Goal: find the pressure at which MnGa (P4/mmm) has a density of states near the Fermi level of 0.431 states/eV per atom (±0.004 states/eV per atom). All runs used r2SCAN in VASP. Runs are only available at 0, 3, 6 and 9 GPa.

Starting at 9 GPa: 0.388 states/eV per atom. The value from the first run, at the edge of the available settings, is too low. That leaves one direction only, and 6 GPa gives 0.403 states/eV per atom. A linear estimate from the last two runs points to about 0.4 GPa, so I ran the nearest setting, 0 GPa: 0.476 states/eV per atom. The last two runs, joined by a straight line, put the target near 3.7 GPa. The closest available, 3 GPa, gives 0.429 states/eV per atom. That is close enough, so the search stops after four runs.